# Finding the biaxial strain in the (0001) plane at which LiOsO3 (R-3c) reaches a set in-plane stress

Which biaxial strain in the (0001) plane brings the in-plane stress of LiOsO3 (R-3c) to −4.09 GPa, within 0.80 GPa? Calculations with PET-OMAD-S, done in UPET 0.3.1, settle this. Only the settings -3, -1.5, +1.5 and +3 % can be computed.

Run 1 is at −3 %. It gives −9.03 GPa. The value is too low. We know that more stretching needs more tensile stress. So we move to −1.5 %. The result is −4.38 GPa. The result is close enough to the target. No further run is needed.